Calculations with HSE06 in VASP 6.6.1 were run one candidate at a time to find which of 12 crystals that contain arsenic gives an effective hole mass of 0.160 mₑ within 0.010 mₑ.

Earlier calculations had given the following values of minimum direct gap for the candidates.

```json
[
  {"candidate": "ZnSiAs2 (I-42d)", "minimum direct gap (eV)": 1.819},
  {"candidate": "CaAlAsO (P6_3mc)", "minimum direct gap (eV)": 3.209},
  {"candidate": "Al2Ga4As3P3 (P3m1)", "minimum direct gap (eV)": 1.847},
  {"candidate": "Sc6AsN5 (P31m)", "minimum direct gap (eV)": 2.764},
  {"candidate": "CaGaAsO (P6_3mc)", "minimum direct gap (eV)": 2.518},
  {"candidate": "Al2AgAsSe2 (I-4m2)", "minimum direct gap (eV)": 1.888},
  {"candidate": "CsZnAs (P-6m2)", "minimum direct gap (eV)": 1.126},
  {"candidate": "In3As2P (I-4m2)", "minimum direct gap (eV)": 0.700},
  {"candidate": "TiIrAs (half-Heusler)", "minimum direct gap (eV)": 1.708},
  {"candidate": "MgSnAsP (I2_12_12_1)", "minimum direct gap (eV)": 1.710},
  {"candidate": "CaMg2AsP (P3m1)", "minimum direct gap (eV)": 2.807},
  {"candidate": "ZnSiSbAs (I2_12_12_1)", "minimum direct gap (eV)": 1.064}
]
```

Earlier results for crystals that contain arsenic showed that those with a larger minimum direct gap mostly had a larger effective hole mass. This trend was used to choose the next candidate.

A first calculation for TiIrAs returned 0.422 mₑ. Since the value exceeded the target, In3As2P was chosen for its smaller minimum direct gap of 0.700 eV. The result was 0.104 mₑ. By linear estimate, the target corresponded to a minimum direct gap of about 0.878 eV. ZnSiSbAs was the closest remaining match at 1.064 eV and gave 0.156 mₑ. This crystal satisfied the criterion, and the search was closed.